This search looks for the biaxial strain in the (001) plane that brings the mean nearest-neighbour distance of ZrHf2TiO8 (P-42m) to 1.9812 Å. A deviation of up to 0.0010 Å is accepted. All runs use r2SCAN in VASP 6.6.1. Only the settings -1, -0.5, 0, +0.5 and +1 % were available for the runs.

The first run, at 0 %, gives 1.9911 Å. The result so far is too high. It is known that stretching a crystal usually moves its atoms apart. The next run therefore uses -1 %. It gives 1.9815 Å. This is close enough to the target value of 1.9812 Å. The search therefore ends.